Among 10 crystals of space group I4/mmm, one with a volume per atom of 25.977 Å³ is sought, within 0.500 Å³. The candidates are calculated one by one with LDA in SIESTA.

Each candidate has a known mean atomic mass. These values are listed here.

```
candidate   mean atomic mass (u)
Sr2ZnN2                     53.7
Li2Nb2PbO7                  43.2
Mo4N3                       60.8
SrAu2Si2                   107.5
SrFePbBi                   139.9
Sr2ZrO4                     47.2
AlIn3                       92.9
Ti3Nb2N5                    39.9
FeN                         34.9
In3Ag                      113.1
```

Candidates are chosen with one trend in mind. In earlier results for crystals of space group I4/mmm, those with a higher mean atomic mass mostly show a larger volume per atom. Candidate one is Li2Nb2PbO7. Its calculated volume per atom is 11.431 Å³. This is too low. So a crystal with a higher mean atomic mass is next: SrFePbBi, with 139.9 u. It gives 25.827 Å³. This crystal meets the target. No further candidates were checked.